At which thickness of a film with (110) faces does the mean nearest-neighbour distance of SrB6 (Pm-3m) reach 1.852 Å, within 0.001 Å? I answer this question with calculations using PBEsol in Quantum ESPRESSO. The available data are limited to the settings 5.9, 8.8, 11.8 and 14.7 Å.

I started the search at 8.8 Å, where the value comes out as 1.867 Å.

As the value is too high and its dependence on the setting is not yet known, I made a second run at 5.9 Å. It gives 1.852 Å. The result falls within the tolerance, and two runs were enough to reach it.